We determine at what strain along [100] under uniaxial stress the band gap of WMoO6 (P4/n) comes to 0.724 eV within a tolerance of 0.010 eV. The calculations are carried out with PBE in SIESTA. The structures used here were not relaxed in the present calculations but had previously been relaxed with PBEsol. Only the settings -2, -1, 0, +1 and +2 % are admissible in the runs, which means that the search proceeds over these values alone.

The first run, at 0 %, gives 0.676 eV. Since the value is too low and a single point cannot indicate which way to proceed, a second run at -2 % follows. It gives 0.759 eV. From a straight line through the last two points, the target should lie at about -1.2 %. The closest setting that can be used is -1 %, which yields 0.721 eV. That is close enough to the target, so the search stops at this point, having taken three runs.